**Identification of a crystal with a specified volume per atom among crystals that contain tantalum**

It is asked which of 11 crystals that contain tantalum has a volume per atom of 17.3 Å³, within 0.2 Å³. The volume per atom is calculated with HSE06 in the unnamed code for one candidate at a time.

The table below lists the known mean atomic mass of each candidate.

| candidate | mean atomic mass (u) |
|---|---|
| TaW5Mo2 (I4/mmm) | 161.5 |
| Rb2KTaNb2O9 (P3m1) | 48.1 |
| Ta3Pd (Pm-3n) | 162.3 |
| HfTi2TaN4 (Pmm2) | 63.9 |
| ZrTaAlC (P6_3mc) | 77.8 |
| ScZrTaO6 (P4_2nm) | 45.9 |
| HfTaSi (Fmmm) | 129.2 |
| Ba2TaInO6 (Fm-3m) | 66.6 |
| Ti2TaSi2 (P4/mbm) | 66.6 |
| TiTa2W (Heusler) | 148.4 |
| Ta2C (CdI2 type) | 124.6 |

Earlier results for crystals that contain tantalum show that those with a higher mean atomic mass mostly have a larger volume per atom. This is used to guide the choice of candidates. The calculation is first performed for TiTa2W, yielding a volume per atom of 17.0 Å³. A crystal with a higher mean atomic mass is needed because the last value is too low. The choice falls on TaW5Mo2 (mean atomic mass 161.5 u), which gives 15.9 Å³. The result for TaW5Mo2 moved away from the target, contrary to the rule of thumb, so the mean atomic mass evidently does not account for everything. The search is continued. Since the value falls short of the target, a candidate with a higher mean atomic mass is chosen, namely Ta3Pd (162.3 u). The calculation yields 17.2 Å³. This crystal meets the target of 17.3 Å³ within the tolerance and is thus the one that was sought. The search required three runs.